## Search for a target maximum zone-centre phonon frequency without LO shift among crystals that contain sulfur

Among 8 crystals that contain sulfur, one with a maximum zone-centre phonon frequency without LO shift of 392.45 cm⁻¹ within 30.00 cm⁻¹ is sought. Candidates are calculated one after another using r2SCAN+D3(BJ) in VASP. The volume per atom of every candidate is known from earlier calculations and is given in the following table.

```
candidate	volume per atom (Å³)
BS (P-3m1)	13.782
GeSeS (P3m1)	21.237
Al2SeS (R3m)	23.210
In2SeS (P-6m2)	28.043
SO2 (Aea2)	16.871
SnS2 (P6_3/mmc)	22.695
SiSeS (P2/m)	19.830
CuS2 (R-3m)	15.975
```

Earlier results for crystals that contain sulfur show that those with a larger volume per atom mostly have a lower maximum zone-centre phonon frequency without LO shift. This trend guides the choice of candidates.

1. The initial calculation, for In2SeS, yields 281.20 cm⁻¹.
2. This is too low, so a crystal with a smaller volume per atom is taken next: SnS2, whose volume per atom is 22.695 Å³. It gives 372.76 cm⁻¹.

This crystal is therefore the one sought, and the search ends.